Goal: the biaxial strain in the (001) plane at which the mean nearest-neighbour distance of BeGa2O4 (P2_1/m) reaches 1.7514 Å, within 0.0008 Å. Calculations use WC in SIESTA. The available settings are 0, +1.2, +2.4 and +3.6 %. No others can be run.

Run 1, at 0 %: 1.7462 Å.

Current value: too low. Since stretching a crystal usually moves its atoms apart, the search moves toward +1.2 %. The run at +1.2 % gives 1.7512 Å. The target was 1.7514 Å. This result is within the tolerance. No further runs are needed.